### Finding the strain along [100] under uniaxial stress that gives ZnIn2O4 (Pnma) a desired minimum direct gap

At which strain along [100] under uniaxial stress does the minimum direct gap of ZnIn2O4 (Pnma) come to 0.68 eV, within a tolerance of 0.01 eV? To answer this, a series of PBEsol calculations was run in GPAW 26.7.0. Calculations are available only at -2.4, -1.2, 0, +1.2 and +2.4 %, so the answer can be given only in terms of these settings.

The first run, at 0 %, gives 0.77 eV. Since the result is too high and the direction of change is not yet known, a second run is carried out at −2.4 %, which yields 0.84 eV. A linear estimate based on the last two runs puts the target near +3.1 %. Since the closest setting available is +2.4 %, the run is made there, with a result of 0.68 eV. The run at +2.4 %, with 0.68 eV, meets the target of 0.68 eV, and the search ends after three runs.

The runs described above are collected in the table below, in the order in which they were carried out.

\begin{tabular}{lr}
\hline
strain (\%) & minimum direct gap (eV) \\
\hline
0 & 0.77 \\
-2.4 & 0.84 \\
2.4 & 0.68 \\
\hline
\end{tabular}